To pin down the share of Ge replaced by Si at which Li2La2Ge3 (Cmcm) had a lattice parameter b of 18.80 Å, within 0.01 Å, a series of PET-MAD-S 1.6 runs was made in UPET. Only a fixed set of settings was available for the simulations: 0, 16.7, 66.7, 83.3 and 100 %.

Starting at 16.7 %, the calculation returned 18.96 Å. That was too high, and a single run could not show which way to go, so a second run followed at 83.3 %. It gave 18.82 Å. Drawing a straight line through the two latest results suggested about 93 %. The nearest setting, 100 %, gave 18.79 Å. That settled it. The result lay within the tolerance, and three runs had been enough.